The search covers 9 crystals that contain scandium and looks for a mean nearest-neighbour distance of 2.290 Å, allowing 0.040 Å. Candidates are calculated singly with PET-OMat-S, using UPET. For all candidates the mean atomic mass is known in advance, as the following table shows.

| candidate | structure | mean atomic mass (u) |
|---|---|---|
| ErSc | WC type | 106 |
| RbScCuN2 | P-4m2 | 44 |
| Sc2TlBi3 | P-6m2 | 154 |
| LaYSc2O6 | P4/mmm | 41 |
| Y2Sc2BN5 | R3m | 35 |
| MgScGaO4 | R3m | 29 |
| Sc3Al2InN6 | C2/m | 32 |
| La2ScFeO6 | P4/mmm | 47 |
| ScNiP | Pnma | 45 |

Among crystals that contain scandium, earlier results show that those with a higher mean atomic mass mostly have a larger mean nearest-neighbour distance. This guides the choice of the next candidate. The first calculation, for ScNiP, yields 2.433 Å. Since the result lies above the target, a crystal with a lower mean atomic mass is taken next: Sc3Al2InN6, at 32 u, which gives 2.127 Å. A straight line through the last two results puts the target at a mean atomic mass of about 39 u. Of the remaining candidates, LaYSc2O6 comes closest with 41 u, and it gives 2.189 Å. Since the result lies below the target, a crystal with a higher mean atomic mass is taken next: RbScCuN2, at 44 u, which gives 2.292 Å. Since the result lies within the tolerance around the target of 2.290 Å, this crystal is the one sought, and the search is complete.